The pressure at which the lattice parameter c of VPb2Se2ClO8 (P2_1) reaches 10.436 Å, within 0.020 Å, is sought. It is determined by calculations with PBEsol in VASP 6.6.1. Calculations are available only at the settings 0, 2, 4 and 6 GPa.

The search is begun at 0 GPa, where 10.622 Å is found.

A value that is too high has been obtained up to this point. Given that pressure usually shortens the lattice parameters, the next run is made at 2 GPa. The result is 10.438 Å. Accordingly, 2 GPa is the setting sought, with a value of 10.438 Å.